Finding a crystal with a chosen density among crystals that contain aluminium

Calculations with AM05 in VASP 6.6.1 are used to find, among 14 crystals that contain aluminium, one whose density is 4.78 g/cm³ within 0.20 g/cm³. Candidates are taken one at a time.

Known values of mean atomic mass for the candidates are as follows.

```
candidate,structure,mean atomic mass (u)
Sr2TaAlO6,Fm-3m,48
AlNiCu,P3m1,50
AlF3,R-3c,21
Al3InSb2AsP,Cm,68
Ti2Al3Ag3,Pm,63
AlGaO3,Cm,29
Al4Ni3Cu2Pt,P3m1,61
AlInB2O6,R-3,26
Al2Au,CdI2 type,84
LiAlS2,I-42d,25
TiAl,R-3m,37
AlPd7,Fm-3m,96
Al2PN,P3m1,25
Al2CO,P-6m2,20
```

Previous work on crystals that contain aluminium shows that a higher mean atomic mass usually goes with a higher density. Within crystals that contain aluminium, this serves as a guide when choosing which candidate to calculate. For Sr2TaAlO6, the first candidate, the density comes out at 6.74 g/cm³. Too high, so the search moves to a lower mean atomic mass. AlGaO3, at 29 u, yields 4.79 g/cm³. The crystal sought has therefore been found, after two runs.